**Search over pressure for a chosen volume per atom of TaNbCN (P3m1)**

Target: a volume per atom of 10.836 Å³ for TaNbCN (P3m1), within 0.010 Å³. Calculations with PW91 in VASP 6.6.1 search over pressure. Only the settings 0, 2.5, 5 and 7.5 GPa are available for runs.

A first calculation at 0 GPa yields 10.999 Å³.
The current value is too high. As pressure lowers the volume per atom, the search steps to 5 GPa and obtains 10.830 Å³.
The run at 5 GPa lands within tolerance: 10.830 Å³. Total: two runs.